**Screening crystals that contain hafnium by volume per atom**

The task: among 8 crystals that contain hafnium, find one with a volume per atom of 11.351 Å³, within 0.300 Å³. Each candidate takes an SCAN calculation in VASP, run one after another.

Here are the candidates with their known mean atomic mass:

```
candidate          structure  mean atomic mass (u)
ZrHfSe4                P-4m2                  97.6
HfPbO3      cubic perovskite                  86.7
HfWO5                     Pm                  63.2
HfTi                   P-3m1                 113.2
ZrHfSiGeO8             I-4m2                  41.5
Hf2Al3Ni                R-3m                  82.8
Hf4C3N                 Pm-3m                  95.5
Zr3Hf2VN6               P3m1                  63.8
```

Among crystals that contain hafnium, a higher mean atomic mass mostly goes with a larger volume per atom, according to earlier results. This helps us choose.

The calculation for Hf2Al3Ni, the first candidate, gives 15.835 Å³.

The result is above the target, so we move to a lower mean atomic mass. The crystal HfWO5, at 63.2 u, gives 12.643 Å³.

Since the value is too high, the next candidate has a lower mean atomic mass: ZrHfSiGeO8 with 41.5 u, giving 11.239 Å³.

This crystal meets the target within the tolerance, and the search ends after three runs.